Using LDA in VASP, candidates from 11 crystals of space group Immm are calculated one after another to find a formation energy of -0.82 eV/atom, within 0.10 eV/atom.

Earlier calculations give the volume per atom of each candidate, as listed below.

```
candidate  volume per atom (Å³)
Rb2PdTe2                  32.67
K2PtSe2                   25.22
TaNb2CN2                  10.54
Mg4ZnO5                    9.10
Mg4HgO5                   10.18
MgAg2                     16.59
NiPd2Si6                  14.71
Zr2HfTiO8                 11.79
Mg4CdO5                    9.86
ZrMo4N5                   10.18
K2PtS2                    22.56
```

In earlier results for crystals of space group Immm, the formation energy is mostly higher where the volume per atom is larger. This is used to choose the next candidate.

1. A first calculation, for K2PtSe2, yields a formation energy of -0.93 eV/atom.
2. This is too low, so a crystal with a larger volume per atom is next: Rb2PdTe2, with 32.67 Å³. It gives -0.82 eV/atom.

With this result, the crystal sought has been found.